Calculations with r2SCAN in VASP are used to find the biaxial strain in the (110) plane at which the volume per atom of Sr2TiRuO6 (P4/mmm) matches 11.6 Å³, with a tolerance of 0.1 Å³. Runs were possible at -3, -2, -1 and 0 % only, and the discussion below is confined to these settings.

The search begins at 0 %, where the result is 12.1 Å³. At -2 %, the calculation gives 11.8 Å³. This setting was selected because the preceding value was too high and because stretching a crystal usually gives it more volume. From the last two runs, a linear estimate gives about -3.3 %. Of the available settings, -3 % lies closest, and it yields 11.6 Å³. This lies within the tolerance, and the search therefore ends after three runs.